## Picking one of the films that contain indium by its surface energy

The task: among 9 films that contain indium, find one whose surface energy is 1.095 J/m², within 0.030 J/m². We run PBEsol in VASP 6.6.1 for one crystal at a time.

Earlier calculations give the mean nearest-neighbour distance of each candidate. Here they are.

| candidate | crystal structure | film | mean nearest-neighbour distance (Å) |
|---|---|---|---|
| MgAlInO4(11-20) | R3m | 8.2 Å | 1.91 |
| GaIn4As4P(100) | I-4m2 | 4.2 Å | 2.51 |
| ScAl2InN4(110) | Imma | 8.7 Å | 2.07 |
| Ga3In2As3P2(010) | Imm2 | 6.1 Å | 2.46 |
| Al2GaInSb4(010) | Cm | 4.4 Å | 2.64 |
| GaIn4Sb5(100) | Imm2 | 4.6 Å | 2.72 |
| Ga2In3AsP4(010) | Imm2 | 6.1 Å | 2.45 |
| InAg(11-20) | WC type | 6.4 Å | 2.78 |
| Ga2InN3(100) | Cmc2_1 | 5.0 Å | 1.90 |

Earlier results for films that contain indium show that those with a larger mean nearest-neighbour distance mostly have a lower surface energy. We use this to guide the choice.

1. We start with GaIn4As4P(100). The result is 0.491 J/m².
2. This is too low, so we go to a crystal with a smaller mean nearest-neighbour distance. That is ScAl2InN4(110), with 2.07 Å. Its result is 1.093 J/m².

So the search ends here, after two runs. This is the crystal we wanted.